Using PBEsol in the unnamed plane-wave code, I searched for the pressure at which NiSi2 (fluorite) has a Fermi velocity of 6.27 ×10⁵ m/s, within 0.02 ×10⁵ m/s. My runs can be set up at 0, 2, 4, 6 and 8 GPa and nowhere else.

I started at 0 GPa, which gives 6.61 ×10⁵ m/s. At the extreme setting used first, the result was too high. I therefore turned to the remaining side and ran 2 GPa, which gives 6.51 ×10⁵ m/s. Drawing a straight line through the last two points puts the target at about 6.8 GPa. At 6 GPa, the closest available setting, the result is 6.35 ×10⁵ m/s. A straight line through the two latest runs points to about 8.0 GPa. The nearest available setting is 8 GPa, where I obtained 6.28 ×10⁵ m/s. With this result the search is finished, after four runs in total.